## Selecting a crystal from the crystals that contain zirconium by its minimum direct gap

To find a crystal among 10 crystals that contain zirconium with a minimum direct gap of 1.1 eV (within 0.1 eV), candidates were calculated one after another at the mBJ level using VASP. The crystal structures used in these calculations had previously been relaxed at the HSE06 level.

The mean atomic mass of each candidate, which was already known, is listed in the following table.

| candidate | structure | mean atomic mass (u) |
|---|---|---|
| ZrO2 | Pca2_1 | 41.07 |
| ZrZnO3 | I4/mcm | 40.92 |
| ZrSiO4 | F-43m | 30.55 |
| Li8ZrSnO8 | Amm2 | 21.86 |
| Zr2Hf2SeS7 | Cm | 70.23 |
| Zr3TiO8 | I-42m | 37.46 |
| SrZrO3 | I4/mcm | 45.37 |
| ZrGeO3 | cubic perovskite | 42.37 |
| ZrO2 | I4_1/amd | 41.07 |
| ZrO2 | fluorite | 41.07 |

Since earlier results for crystals that contain zirconium show that a higher mean atomic mass mostly goes with a smaller minimum direct gap, the candidates are chosen with this in mind. For the first candidate, SrZrO3, the calculation gives 4.7 eV. Being too high, this led us to a candidate with a higher mean atomic mass, namely Zr2Hf2SeS7 (70.23 u), for which the calculation gives 1.1 eV. Since this lies within the tolerance, this crystal is the one that was looked for, and two runs were needed in all.